The question is which share of Si replaced by Ge gives ZrTi3Si8 (Amm2) a lattice parameter c of 13.9206 Å, within a tolerance of 0.0100 Å. Each step is a calculation with r2SCAN, carried out in the unnamed code. Because runs can only be performed at 0, 4.17, 6.25 and 12.5 %, the question comes down to choosing among these settings.

A first calculation at 12.5 % yields 14.0392 Å.

The search began at the edge of the range, where the result turned out too high. That narrowed the options to settings on one side only, and the following run, with 4.17 %, gives 13.9645 Å.

Heading the right way but not yet far enough, the search pushes on to 0 %, where the result is 13.8921 Å.

In the end no setting hits the mark. The neighbouring settings 0 % and 4.17 % give results that bracket the target of 13.9206 Å, yet neither falls within the tolerance. The closer of the two is 0 %, at 13.8921 Å, and a straight line between the two results would reach the target at roughly 1.6 %.